Finding the share of B replaced by C at which OsB2 (Pmmn) reaches a chosen lattice parameter c

For OsB2 (Pmmn), the question is what share of B replaced by C gives a lattice parameter c of 4.079 Å, within 0.004 Å. Runs at different settings were calculated in CP2K 2026.2 with PBE. Calculations can only be carried out at the following settings: 0, 6.25, 12.5 and 25 %.

At 25 %, the first calculation gives 4.206 Å. Since the first result was too high and it came from the setting at the very end of the range, the search had to move in the only direction left. This led to 6.25 %, which gave 4.091 Å.

The result is closer but still short of the target, so the next run is at 0 %, further in the same direction. It gives 4.081 Å. This result is close enough to the target of 4.079 Å, and the search stops after three runs.

For reference, the runs described so far are summarised below in the order in which they were done.

| share replaced (%) | c (Å) |
|---|---|
| 25 | 4.206 |
| 6.25 | 4.091 |
| 0 | 4.081 |